This section determines the strain along [100] under uniaxial stress at which SrSnO3 (Imma) attains a band gap of 1.54 eV, within 0.01 eV, using PBE calculations carried out in GPAW 26.7.0. Calculations are available at 0, +0.8, +1.6 and +2.4 % and at no other settings.

The first run, at 0 %, gives 1.62 eV.

Too high a value from the first run, made at the end of the available range, leaves only one direction open. The next run therefore uses +1.6 % and gives 1.54 eV. The target of 1.54 eV is thereby met within the tolerance, after two runs in all.